Matching a required minimum direct gap among crystals that contain silicon

Among 13 crystals that contain silicon, one with a minimum direct gap of 4.252 eV, within 0.200 eV, is sought. Calculations use HSE06 in VASP 6.6.1, one candidate per run.

The candidates and their formation energies, from earlier calculations:

| candidate | formation energy (eV/atom) |
|---|---|
| ZrSiO4 (I4_1/amd) | −3.342 |
| SiO2 (P6_3/mmc) | −2.975 |
| MgSiO3 (Cmcm) | −2.728 |
| La2MgSiO6 (R-3) | −3.331 |
| CaSiAs2 (I-42d) | −0.661 |
| CaAu2SiS4 (I222) | −0.852 |
| SiPbO4 (I-4) | −1.710 |
| ZnAg2SiTe4 (I-4) | −0.295 |
| ZnSiN2 (R-3m) | −0.448 |
| MgCuAgSiSe4 (I-4) | −0.657 |
| MgSiAs2 (I-42d) | −0.413 |
| BaSiO3 (cubic perovskite) | −2.610 |
| ZrSiS4 (I4_1/amd) | −1.126 |

For crystals that contain silicon, earlier results link a higher formation energy to a smaller minimum direct gap in most cases. This trend guides which candidate comes next.

Candidate one, MgSiO3, yields 7.100 eV. ZrSiS4 follows, chosen for its higher formation energy of −1.126 eV/atom. Result: 2.707 eV. A straight-line estimate gives a formation energy of about −1.689 eV/atom. Of the remaining candidates, SiPbO4 at −1.710 eV/atom is nearest. Result: 4.077 eV. The result lies within the tolerance, so the search stops at this crystal.